Our goal is a crystal with a formation energy of -0.8447 eV/atom, within 0.1000 eV/atom, chosen from 11 crystals of four elements. The calculations use r2SCAN in VASP 6.6.1, and we run them for one candidate at a time. The table below lists the mean nearest-neighbour distance of each candidate, known from earlier calculations.

```
candidate   structure  mean nearest-neighbour distance (Å)
LaSc2TiO6          R3                               2.0978
Ti2SiGeO8        C2/m                               1.8434
SiGe3N4O2          P1                               1.7296
ScAl4InN6        C2/m                               2.0343
LuYAl2O6        P-3m1                               1.9239
YVNi2Sn2          R3m                               2.4854
SrAg4CS         P-6m2                               2.3675
TaVCN            R-3m                               2.1151
La2Lu2N3F3         Pm                               2.3039
HfTaWN3          P3m1                               2.1954
CaAg2SiO4       I-42m                               1.9081
```

Let us use what is already known about crystals of four elements. For these crystals, earlier results show that a larger mean nearest-neighbour distance mostly comes with a higher formation energy, and this helps us decide which candidate to try.

1. We start with Ti2SiGeO8, whose formation energy comes out as -2.8379 eV/atom.
2. Too low, so next comes TaVCN with a larger mean nearest-neighbour distance of 2.1151 Å, giving -0.8776 eV/atom.

That is within the tolerance, which means we have found the crystal we wanted.